For Ga2InAs3 (Imm2), we search for the pressure that gives a lattice parameter c of 5.7349 Å within 0.0030 Å. The runs use LDA in SIESTA. Calculations are available only at 0, 0.5, 1, 1.5 and 2 GPa.

A first run at 1.5 GPa yields 5.7477 Å. So far the value is too high. The next setting is 2 GPa, chosen because pressure usually shortens the lattice parameters. It gives 5.7352 Å. This is within the tolerance of the target, so the search stops.